I wanted to find the pressure at which Hf2TiMoO8 (Pmm2) has a lattice parameter c of 5.00 Å, give or take 0.01 Å, and used r2SCAN in VASP 6.6.1 to get there. The only settings I can do runs at are 0, 4, 8 and 16 GPa.

First I tried 16 GPa. That gives 4.93 Å. The result so far is too low, and pressure usually shortens the lattice parameters. That points to 4 GPa, and the run there gave 5.05 Å. The straight line through the last two results hits the target around 9.0 GPa. The closest setting is 8 GPa, and that gives 5.00 Å. Since this is within the tolerance, I ended the search here.

I've put every run from above into the table below, in chronological order.

\begin{tabular}{lr}
\hline
pressure (GPa) & c (Å) \\
\hline
16 & 4.93 \\
4 & 5.05 \\
8 & 5.00 \\
\hline
\end{tabular}